Which of 13 point defects in crystals that contain cadmium has a change in volume per atom of -1.72 %, within 0.30 %? The change in volume per atom is calculated with LDA in SIESTA, one candidate at a time.

Earlier calculations give the distance to the site's neighbours for every candidate, as shown in the following table.

```
candidate,crystal structure,defect,mean distance to neighbours (Å)
ZnCd3Se4,P-43m,"Al-doped, cell of 32 atoms",2.43
Mg2ZnCdO4,P3m1,25% Cl,2.58
Cd2SeS,P3m1,25% Ga,2.49
Zn3Cd2Te5,I-4m2,10% I,2.88
CdHgS2,Cm,16.7% Cl,2.74
Mg3ZnCd2Se6,Cm,5.56% P,2.47
CdP2,Pna2_1,"Zn-doped, cell of 24 atoms",2.40
ZnIn4CdO8,F-43m,6.25% N,2.15
Cd3TeSeS,P3m1,"Bi-doped, −1.5% biaxial strain in the (0001) plane, cell of 24 atoms",2.79
Zn3CdSe2S2,P3m1,16.7% In,2.71
CdS,rock salt,25% Sb,2.72
CdHgTeS,R3m,"Ag-doped, cell of 28 atoms",2.63
ZnCd2HgS4,P3m1,6.25% As,2.53
```

Earlier results for point defects in crystals that contain cadmium show that those with a larger distance to the site's neighbours mostly have a larger change in volume per atom. This trend guides the choice of candidates.

We start with Ag-doped CdHgTeS, which gives -1.09 %. This lies above the target. With its smaller distance to the site's neighbours of 2.58 Å, Mg2ZnCdO4 with 25% Cl is calculated next and gives 19.69 %. Contrary to the rule of thumb, Mg2ZnCdO4 with 25% Cl lies further from the target. The distance to the site's neighbours alone does not decide the result, and the search goes on. Being above the target, this calls for a smaller distance to the site's neighbours. Zn-doped CdP2, at 2.40 Å, gives -1.86 %. This crystal satisfies the tolerance and is the one looked for, and the search concludes after three runs.